# Lattice parameter a of Sb4Te5Se (Cm) as a function of pressure

r2SCAN+D3(BJ) calculations in VASP locate the pressure that gives Sb4Te5Se (Cm) a lattice parameter a of 15.2153 Å, within 0.0200 Å. We can run calculations only at 0, 1, 2, 3 and 4 GPa.

Starting at 2 GPa, the result is 15.0101 Å.

The current result is too low, and pressure usually shortens the lattice parameters. The search therefore tries 0 GPa next and obtains 15.2135 Å. The result lies within the tolerance, which ends the search after two runs.